**A screen of crystals of space group Pmm2 that contain arsenic by density**

This brief searches 10 crystals of space group Pmm2 that contain arsenic for one whose density is 5.2 g/cm³, to within 0.1 g/cm³. Each candidate is calculated in turn with LDA, using VASP. The table below lists the mean atomic mass of each candidate, which is already known.

```
candidate      mean atomic mass (u)
TaGaCd2As4                       97
AlInAsP                          62
AlGaIn2Sb2As2                    90
Ga2In2SbAs3                      89
AlGaAsP                          51
AlGa3SbAs3                       73
Al2In2AsP3                       56
AlTlAsP                          84
TaNb3Bi2As2                     128
AlGaIn2As4                       78
```

For crystals of space group Pmm2 that contain arsenic, earlier results suggest that the mean atomic mass and the density tend to rise together. Candidates with a higher mean atomic mass are therefore expected to have a higher density.

1. Calculating AlInAsP first gives a density of 4.4 g/cm³.
2. This is too low, so a crystal with a higher mean atomic mass is tried next: AlGa3SbAs3, whose mean atomic mass is 73 u. It gives 5.1 g/cm³.

This is the crystal that was sought, and no further candidates need to be checked.